# Finding the right biaxial strain in its plane for a target minimum direct gap in Sb2Te2Se (single layer)

Using PBE in the unnamed code, I looked for the biaxial strain in its plane at which the minimum direct gap of Sb2Te2Se (single layer) equals 0.89 eV to within 0.01 eV. The settings available to me were limited to 0, +1.2, +2.4 and +4.8 %.

The first calculation, at 0 %, comes out at 0.93 eV. At the edge of the available range, the first setting gives a value above the target. The search is thus restricted to one side. Setting +2.4 % is tried next and yields 0.85 eV.

A straight line through the last two runs reaches the target at about +1.2 %. The nearest setting available is +1.2 %, and it gives 0.89 eV. This falls within the tolerance, and I stopped there.